Finding the biaxial strain in the (001) plane at which TlAgI2 (I4/mcm) reaches a target minimum direct gap

To answer at which biaxial strain in the (001) plane the minimum direct gap of TlAgI2 (I4/mcm) reaches 1.254 eV within 0.005 eV, runs with LDA (VWN) in FLEUR MaX-R8.1 are carried out. Structural relaxation had already been done with PBEsol, and the calculations use those structures. Within this work, runs are possible at -1, -0.5, 0, +0.5 and +1 % and at no other settings.

First, +0.5 % is tried, giving 1.168 eV. One run does not reveal in which direction a higher value lies, so a second run is made at +1 %. The result is 1.144 eV. From a straight line through the last two points, about −1.29 % should reach the target. Running at the nearest setting, −1 %, gives 1.251 eV. Here the tolerance is met, and the search stops after three runs in total.

In the table below, the runs described above appear in the order in which they were carried out.

| strain (%) | minimum direct gap (eV) |
|---|---|
| 0.5 | 1.168 |
| 1 | 1.144 |
| −1 | 1.251 |